The question for B (bcc) is this: at which pressure does its volume per atom come to 6.08 Å³, within 0.01 Å³? Calculations with PBEsol in the unnamed plane-wave code will tell us. Here the choice is limited: a run can be performed at -2, -1, 0, 0.3, 0.7, 1.5 and 5 GPa, and at no other setting.

Starting at 0 GPa, we obtain 6.06 Å³.

To correct a value that is too low, we use the fact that pressure lowers the volume per atom. It points to -1 GPa as the next setting, for which we find 6.08 Å³. The result therefore lies close enough to the target of 6.08 Å³, and we stop after two runs.